The runs below seek the strain along [100] under uniaxial stress at which MnFeCo2Ni4 (Pmm2) has a transverse strain of 0.7 %, within 0.1 %. All of them were carried out with PBE in the unnamed code. Calculations in this data set can be run only at -2, -1, +1 and +2 %, and no intermediate settings are available.

At +2 %, the starting point, the calculation yields −0.7 %. The result up to here was too low. Given that a crystal that is stretched in one direction usually shrinks across it, the appropriate next setting was −1 %, and it gave 0.4 %. Drawing a straight line through the two most recent results puts the target at about −1.8 %. The closest setting that can be used is −2 %, which gives 0.7 %. The result falls within the tolerance around the target 0.7 %, which ended the search after three runs.